## Strain along [110] under uniaxial stress and the transverse strain of BN (zinc blende): locating a target value

Exercise: at which strain along [110] under uniaxial stress does the transverse strain of BN (zinc blende) reach -0.19 %, within 0.03 %? We answer this with calculations using PET-OMat-S in UPET. A calculation is possible at -3, -1.5, +1.5 and +3 %, but at no other setting.

We start at -1.5 %. The result is 0.16 %.

The value so far is too high. We know that a crystal that is stretched in one direction usually shrinks across it. So the next setting is +1.5 %, on the side this points to. It gives -0.19 %.

This is within the tolerance, so the search ends.